We want the biaxial strain in its plane at which SnSeS (single layer) has a film height of 2.91 Å, to within 0.01 Å. The runs below use PBE in GPAW. Keep in mind that the calculations are available at 0, +1.5, +3 and +6 % and at no other settings.

Run 1 is at 0 % and yields 3.07 Å. Starting from an extreme setting, the first result was too high. Settings on that side are exhausted by definition, so we move inward to +1.5 %. The result there is 3.03 Å. A linear estimate from the last two runs puts the target near +6.0 %. We run at +6 %, the closest available setting, and get 2.91 Å. That result is close enough to the target, and the search ends.

The following table gives each run in turn, in the same order as they were made.

| strain (%) | height (Å) |
|---|---|
| 0 | 3.07 |
| 1.5 | 3.03 |
| 6 | 2.91 |